For SrTe (rock salt), we search for the biaxial strain in the (111) plane that gives a volume per atom of 35.2 Å³, with a tolerance of 0.1 Å³. The calculations use LDA in GPAW 26.7.0. The settings we are able to run are 0, +1.2, +2.4 and +3.6 %, and no others.

Our starting point is 0 %, with a result of 34.7 Å³.

We know that stretching a crystal usually gives it more volume. With the current value too low, that points towards +1.2 %, and the run there gives 35.2 Å³. This is within the tolerance of the target, so the search stops here.